**The thickness of a film with (010) faces at which W2Mo (Cmmm) reaches the target mean nearest-neighbour distance**

The aim is to find the thickness of a film with (010) faces at which W2Mo (Cmmm) has a mean nearest-neighbour distance of 2.731 Å, to within 0.001 Å. Each run uses EAM in LAMMPS. Results can be obtained at 4.8, 9.5, 14.3 and 19.1 Å, but not at intermediate settings.

The first run, at 19.1 Å, gives 2.735 Å. A value too high at the extreme setting leaves settings on one side only. Of these, 14.3 Å comes next. Its result is 2.734 Å. The target has not yet been reached in this direction, so 4.8 Å, further along, is tried next and gives 2.727 Å. The results at 4.8 Å and 14.3 Å bracket the target, so the next run is at 9.5 Å, between them. It yields 2.731 Å. This is within the tolerance, and the search ends.